We want to know at which biaxial strain in the (001) plane the mean nearest-neighbour distance of BaSrHf2O6 (P4/mmm) reaches 2.2507 Å, within 0.0020 Å. We answer this with PBE calculations in VASP. Runs are available at -2, -1, 0, +1 and +2 % and at no other settings.

At 0 %, the starting point, the calculation yields 2.2467 Å.

The value obtained so far is too low. Since stretching a crystal usually moves its atoms apart, the next run uses +1 %, which gives 2.2553 Å.

We therefore have to stop without a setting that meets the target. The results for 0 % and +1 % bracket the target of 2.2507 Å, but both miss the tolerance. 0 % comes closest, giving 2.2467 Å. A straight line between the two results crosses the target at about +0.5 %.